Using Quantum ESPRESSO with r2SCAN, we calculate the band gap of 10 crystals that contain niobium, one at a time, until one reaches 2.2 eV within 0.1 eV. The geometries used here come from earlier relaxations with PBEsol.

The table below gives the known mean atomic mass of every candidate.

```
candidate         structure  mean atomic mass (u)
ScNbO4                 P2_1                  33.6
TaNbCo6              P4/mmm                  78.4
YNbO4                 P-4m2                  41.0
TaNbC                  P3m1                  95.3
NbMo3                   P-1                  95.2
NbCoIrRu               Pmmm                 111.3
K3TaNb2O9                Cm                  41.9
YNbO4                  P2/c                  41.0
AgNbO3                  R3c                  49.8
KNbO3      cubic perovskite                  36.0
```

For crystals that contain niobium, earlier results suggest that the band gap is mostly smaller where the mean atomic mass is higher, and the search follows this trend. Starting with ScNbO4, we obtain a band gap of 3.1 eV. To bring the value down, the search moves to a higher mean atomic mass and takes AgNbO3 (49.8 u), which gives 2.2 eV. That matches the target of 2.2 eV, so this is the crystal sought.